### Screening crystals of space group R3m for a target band gap

Among 11 crystals of space group R3m, I looked for one with a band gap of 0.806 eV within 0.030 eV, calculating the band gap with LDA in CP2K 2026.2 for one candidate at a time. Earlier calculations provide the formation energy for each of the candidates. These values are collected in the table below.

| candidate | formation energy (eV/atom) |
|---|---|
| Al3Ga2Sb3As2 | -0.24 |
| SnBi2P2I2 | -0.09 |
| ZnPbTeSe | -0.30 |
| GaCuAsCl | -0.18 |
| Ga7AsP6 | -0.41 |
| Sn2C3 | 1.36 |
| SiPbP2 | 0.05 |
| Sc2TeSeS | -1.66 |
| In2SbN | 0.19 |
| AlBP2 | -0.25 |
| Ge4SnTe4Se | -0.13 |

Earlier results for crystals of space group R3m show that those with a higher formation energy mostly have a smaller band gap. I used this trend to guide the choice of candidates. I began with GaCuAsCl and found a band gap of 0.000 eV. With the result too low, I selected Sc2TeSeS, which has a lower formation energy of -1.66 eV/atom. It yielded 0.794 eV. The crystal thus meets the criterion, and the search was complete after two runs.